For Hf4CoIr3Sb4 (P-43m), the strain along [111] under uniaxial stress is adjusted until the calculated transverse strain lies within 0.1 % of -0.9 %. All runs use MACE-MPA-0 in MACE. Runs can be performed at -3, -1.5, +1.5 and +3 %, and at no other setting.

At +1.5 % the calculation yields -0.5 %.

It is known that a crystal that is stretched in one direction usually shrinks across it. With the present value too high, the next run uses +3 % and gives -0.9 %.

The result lies within the tolerance, so the search ends here.